Using PBEsol in GPAW, we look for the pressure at which YH2F (P4/mmm) reaches a lattice parameter c of 4.291 Å, allowing 0.004 Å either way. Runs can only be done at the following settings: 0, 1.5, 3 and 6 GPa.

At 6 GPa, the first calculation gives 4.207 Å. The value so far is too low. Since pressure usually shortens the lattice parameters, the next setting to try is 3 GPa, and it gives 4.245 Å. A straight line through the last two runs reaches the target at about -0.6 GPa. The nearest available setting is 0 GPa, which gives 4.290 Å. That lands within the tolerance, so we are done after three runs.